The task: find which of 12 crystals of space group P3m1 reaches a maximum zone-centre phonon frequency without LO shift of 634.3 cm⁻¹, within 20.0 cm⁻¹, calculating one candidate at a time with PET-OMAD-S in UPET.

For each candidate, the mean nearest-neighbour distance is known from earlier calculations:

| candidate | mean nearest-neighbour distance (Å) |
|---|---|
| In6SbAs2P3 | 2.5914 |
| Mg3ZnSe4 | 2.5176 |
| InCuAu2 | 2.7148 |
| CuAgPdSb | 2.6480 |
| ZnCd3TeSe3 | 2.5871 |
| HfGeSnC | 2.2580 |
| Mg3Zn3TeS5 | 2.3803 |
| Ga3Bi2Sb | 2.6913 |
| ZrHfCN | 2.2835 |
| ZrTa3Nb4N8 | 2.1882 |
| Al2GaSbAs2 | 2.4895 |
| Ta2Nb2CN | 2.1673 |

Earlier results for crystals of space group P3m1 show that those with a larger mean nearest-neighbour distance mostly have lower values of maximum zone-centre phonon frequency without LO shift. This guides the choice.

For ZrTa3Nb4N8, the first candidate, the maximum zone-centre phonon frequency without LO shift is 658.9 cm⁻¹. This is more than the target, which points toward a larger mean nearest-neighbour distance. HfGeSnC, with 2.2580 Å, gives 655.4 cm⁻¹. The last two results, joined by a straight line, suggest a mean nearest-neighbour distance of about 2.6788 Å. Among the rest, Ga3Bi2Sb (2.6913 Å) is nearest. It gives 197.9 cm⁻¹. Linear estimate from the last two results: a mean nearest-neighbour distance of about 2.2780 Å. Next is ZrHfCN, nearest at 2.2835 Å, giving 630.9 cm⁻¹. This is the crystal that was looked for, and the search ends.